**A search over biaxial strain in the (10-10) plane for a given density in Pd2Ge (P-62m)**

The question is at which biaxial strain in the (10-10) plane the density of Pd2Ge (P-62m) reaches 10.730 g/cm³, to within 0.020 g/cm³. We answer it by calculation with PBEsol in VASP 6.6.1. We should keep in mind that runs can only be made at the following settings: 0, +1.5, +3 and +4.5 %.

At +3 %, the starting point, the result is 10.493 g/cm³. The value so far is too low. Since stretching a crystal usually lowers its density, the next setting should lie on the side this indicates, and so we take +1.5 %, which gives 10.607 g/cm³. The straight line through the two most recent results crosses the target close to -0.1 %. So we run at 0 %, the nearest setting, and get 10.722 g/cm³. With this the target of 10.730 g/cm³ is reached within the tolerance, and the search ends after three runs.